## Matching a target band gap within crystals that contain silicon

The search covers 10 crystals that contain silicon for a band gap of 6.19 eV, within 0.10 eV. Each candidate is run separately with LDA in PySCF. The geometries used here were relaxed with PBEsol beforehand.

Known mean atomic mass of the candidates:

```
candidate    structure  mean atomic mass (u)
Si5Ge             P3m1                 35.51
Li2HgSiTe3S         Cm                 82.18
SiPb2Se4        P2_1/c                108.34
SiO2             I-42d                 20.03
SiO2          fluorite                 20.03
SiSn3            I-42d                 96.05
Si4Ge5Sn3         P3m1                 69.30
Si3Sn             P3m1                 50.74
Co3Mo3SiGe2        P-6                 70.89
Si2GeN4         P2_1/m                 26.40
```

Among crystals that contain silicon, those whose mean atomic mass is higher have mostly shown a smaller band gap in earlier results. The search uses this as a guide.

First candidate: Si2GeN4, with a band gap of 3.63 eV. To go up, the next choice is SiO2 (I-42d), whose mean atomic mass of 20.03 u is lower. It gives 6.17 eV. This crystal is the one the search was looking for.